**Finding the strain along [100] under uniaxial stress at which Nb2O5 (Cmmm) reaches a chosen band gap**

Here I looked for the strain along [100] under uniaxial stress that gives Nb2O5 (Cmmm) a band gap of 1.44 eV, allowing a deviation of 0.01 eV. All runs used WC in SIESTA. Since the calculations can only be done at -2.4, -1.2, 0, +1.2 and +2.4 %, the question really comes down to which of these settings gets closest.

At 0 %, the starting point, the result is 1.34 eV. This is below the target. With only one point it is not clear in which direction to move, so I tried -1.2 % next, which gives 1.39 eV. A straight line through the last two runs reaches the target at about -2.4 %. The nearest setting available is -2.4 %, which gives 1.44 eV. This result is within the tolerance, which ends the search.